Target: a minimum direct gap of 2.024 eV for GaP (wurtzite), with a tolerance of 0.010 eV. We vary the biaxial strain in the (0001) plane and calculate each case with HSE06@PBE in GPAW 26.7.0. The crystal structures were relaxed beforehand with PBE, a different method from the one used here. Any run has to use one of -1.5, -1, -0.5 and 0 %. Settings in between are not available.

The first run, at −1.5 %, gives 2.309 eV. The first run used an end of the available range and gave a value above the target. Only settings on one side remain, so −0.5 % is run next. It gives 2.120 eV. A straight line through the last two runs reaches the target at about +0.01 %. The nearest available setting is 0 %, and it gives 2.026 eV. This is close enough to 2.024 eV, within the tolerance. The search ends after three runs.